The target here is a volume per atom of 27.3 Å³ for HgSe (wurtzite), accepted within 0.2 Å³. Runs at different values of the share of Se replaced by S are calculated with Stillinger-Weber in LAMMPS 22 Jul 2025 until one meets it. No run can be made at settings other than 0, 25, 50, 75 and 100 %.

The first run, at 75 %, gives 25.8 Å³.

The value so far is too low, but one run gives no direction. A second run at 25 % gives 27.3 Å³.

The search is complete after two runs, because this value is within the tolerance.